**Adjusting biaxial strain in its plane to set the film height of ZrPbPBr (single layer)**

Objective: find the biaxial strain in its plane at which the film height of ZrPbPBr (single layer) reaches 7.42 Å within 0.01 Å. Each run is a PBEsol calculation in GPAW. Runs are available only at the following settings: 0, +0.8, +1.6 and +2.4 %.

Starting at 0 %, the result is 7.46 Å. The first run used a setting at one end of the available range and gave a value above the target. Only settings on one side remain. The next run uses +1.6 % and gives 7.38 Å. From a linear estimate the target lies at about +0.80 %. At +0.8 %, the nearest available setting, the value is 7.42 Å. The result agrees with the target of 7.42 Å within the tolerance. The search is complete after three runs.

Summary of all runs, in the order carried out:

```
strain (%)  height (Å)
0                 7.46
1.6               7.38
0.8               7.42
```